Calculations with SevenNet-l3i5, run in SevenNet, are used here to find the biaxial strain in the (001) plane that brings the mean nearest-neighbour distance of Ta3NbO10 (Pm) to 1.9005 Å within 0.0009 Å. The calculations can only be run at a fixed set of settings: -1, 0, +1 and +2 %.

A first calculation is made at 0 %. It returns 1.9075 Å.

That is too high, and one run does not show which way to go, so a second run is made at +2 %. It gives 1.9008 Å.

This lands close enough to the target of 1.9005 Å, and the search stops there.